### Searching crystals of space group R-3m for a wanted phonon-limited resistivity at 300 K

This section looks for a crystal among 10 crystals of space group R-3m whose phonon-limited resistivity at 300 K is 9.42 μΩ cm, give or take 1.00 μΩ cm. Candidates are calculated one by one with r2SCAN in the unnamed plane-wave code.

The Fermi velocity of every candidate is already known from earlier calculations. The table below collects these values.

<table>
<tr><th>candidate</th><th>mean Fermi velocity (×10⁵ m/s)</th></tr>
<tr><td>PdIrO2</td><td>4.194</td></tr>
<tr><td>YHfN2</td><td>9.099</td></tr>
<tr><td>Al2SbP</td><td>8.929</td></tr>
<tr><td>TiVC2</td><td>4.268</td></tr>
<tr><td>Sc2AsO</td><td>4.553</td></tr>
<tr><td>Au</td><td>13.667</td></tr>
<tr><td>ScHfN2</td><td>8.804</td></tr>
<tr><td>ZrHfN2</td><td>8.560</td></tr>
<tr><td>LaHfN2</td><td>7.166</td></tr>
<tr><td>Zn2InN</td><td>5.941</td></tr>
</table>

For crystals of space group R-3m, a higher Fermi velocity has mostly gone along with a lower phonon-limited resistivity at 300 K in earlier results. That trend guides which candidate to try.

The search opens with LaHfN2, and its phonon-limited resistivity at 300 K is 21.57 μΩ cm. The last result is too high, which points to a crystal with a higher Fermi velocity. For ZrHfN2, with 8.560 ×10⁵ m/s, we get 19.00 μΩ cm. That is too high, so we turn to a crystal with a higher Fermi velocity: YHfN2, whose Fermi velocity is 9.099 ×10⁵ m/s. It gives 12.26 μΩ cm. With the result above the target, we try Au, whose Fermi velocity of 13.667 ×10⁵ m/s is higher. Its result is 3.42 μΩ cm. No untried candidate has a Fermi velocity between 9.099 ×10⁵ m/s and 13.667 ×10⁵ m/s, which is where the results so far and the search rule place the wanted crystal. The search therefore ends here without a hit, with YHfN2 closest at 12.26 μΩ cm.